At which thickness of a film with (110) faces does the mean nearest-neighbour distance of BeSiN2 (I-42d) come to 1.679 Å, within 0.002 Å? We answer this with PBE calculations in GPAW. Runs are available at 5.8, 7.2, 8.6 and 10.1 Å and at no other setting.

At 7.2 Å, the first calculation yields 1.707 Å. The result is too high. One point does not fix the direction, so we test 8.6 Å, which yields 1.711 Å. The last step goes the wrong way, so we try 5.8 Å, on the other side. It gives 1.680 Å. That meets the target of 1.679 Å within the tolerance, and the search stops after three runs.